The target was a strain normal to the plane of -0.7 % for Al2SbAs (R3m), with a tolerance of 0.1 %, and the setting to find was the biaxial strain in the (0001) plane. All runs used PET-OMat-S in UPET. Runs were possible at -1.5, -0.75, +0.75 and +1.5 % and at no other settings.

The first run, at -0.75 %, gave 0.4 %. With the result too high, I used the fact that a crystal that is stretched in a plane usually gets thinner across it to pick the side of the next step. +0.75 % gave -0.4 %.

A straight line through the last two runs reached the target at about +1.31 %. The nearest available setting was +1.5 %, which gave -0.7 %. At +1.5 % the result was -0.7 %, which met the target of -0.7 %. That made three runs altogether.

Here are all the runs described above, in the order I ran them:

```
strain (%)  normal strain (%)
-0.75                     0.4
0.75                     -0.4
1.5                      -0.7
```